### Finding the share of Si replaced by Sn that gives SiGe (zinc blende) a wanted shear modulus

The question here is which share of Si replaced by Sn gives SiGe (zinc blende) a shear modulus of 30.5 GPa, within 1.0 GPa. We calculate the shear modulus with PET-OMat-S, using UPET. We can only run the calculations at 0, 25, 50, 75 and 100 %.

The first run, at 0 %, gives 53.5 GPa. I start at one end of the range, and the result is too high. This leaves settings on one side only. With 25 %, the value becomes 43.7 GPa. The last two runs suggest, by a straight line, that the target lies at about 59 %. We therefore run at 50 %, the closest available choice, and get 35.0 GPa. The last step goes in the right direction but not far enough, so we move on to 100 %. This gives 26.8 GPa. Drawing a straight line through the last two results, we place the target at about 77 %. At 75 %, the nearest setting we can use, the result is 30.3 GPa. This meets the target of 30.5 GPa within the tolerance, and the search finishes after five runs.